Candidates for a given band gap among crystals that contain lithium

The question addressed is which of 12 crystals that contain lithium has a band gap of 1.5 eV, within 0.2 eV. The band gap is calculated one candidate at a time with evGW@r2SCAN in VASP. Prior to these calculations, all structures were relaxed with r2SCAN. The following table gives the mean atomic mass, already known, for each candidate.

| candidate | structure | mean atomic mass (u) |
|---|---|---|
| LiGaO2 | R3m | 27.17 |
| LiAlO2 | R3m | 16.48 |
| Li3AlGa2O6 | Cm | 23.60 |
| Li9SbAs2 | Immm | 27.84 |
| Li3Al2GaO6 | Cm | 20.04 |
| LiN3 | C2/m | 12.24 |
| Li3Sb | I4/mmm | 35.65 |
| Li9Sb2As | Immm | 31.74 |
| Li3As | Fm-3m | 23.94 |
| Li2TaNbO6 | R3 | 38.37 |
| LiNbO2 | P6_3/mmc | 32.96 |
| Li8GeSnO8 | Amm2 | 20.83 |

Earlier results for crystals that contain lithium show that those with a higher mean atomic mass mostly have a smaller band gap. This trend is used to guide the choice of candidates.

A first calculation was made for Li3AlGa2O6, giving 4.3 eV. That is too high, so the next candidate should have a higher mean atomic mass: Li9Sb2As, with a mean atomic mass of 31.74 u. It gives 1.6 eV. The result matches the target, 1.5 eV, and this crystal is accepted. The search is completed after two runs.